### Which of the crystals that contain tin reaches a given minimum direct gap

This part of the data set asks which of 12 crystals that contain tin has a minimum direct gap of 1.5 eV, within 0.1 eV. The minimum direct gap is calculated for one candidate at a time with rev-vdW-DF2 in VASP 6.6.1. The following table collects the formation energy of the candidates, as found in earlier calculations.

| candidate | structure | formation energy (eV/atom) |
|---|---|---|
| HgSnSe2 | R3m | −0.16 |
| SnPbBr4 | R-3m | −1.07 |
| GeSn3O4 | P2_1 | −1.33 |
| Ca3SnBr8 | P3m1 | −2.00 |
| HfSn2Se6 | P-3m1 | −0.67 |
| Sn2BiSb3Te8 | Pm | −0.20 |
| Hf4TiSnS12 | P-1 | −1.45 |
| PtSn2Se5S | Cm | −0.37 |
| Ca3SnCl8 | P3m1 | −2.22 |
| CuSn2SbCl8 | P4mm | −0.78 |
| SnPbI4 | R-3m | −0.88 |
| Sn4TeSe3 | Pm | −0.42 |

Among crystals that contain tin, earlier results suggest that the minimum direct gap mostly falls as the formation energy rises. The search uses this to choose the next candidate.

The first candidate is HfSn2Se6, and its minimum direct gap comes out as 0.8 eV.

Too low, so the next choice is GeSn3O4, whose formation energy is lower (−1.33 eV/atom). The result is 1.5 eV.

This crystal fits the search, and no further candidates are needed.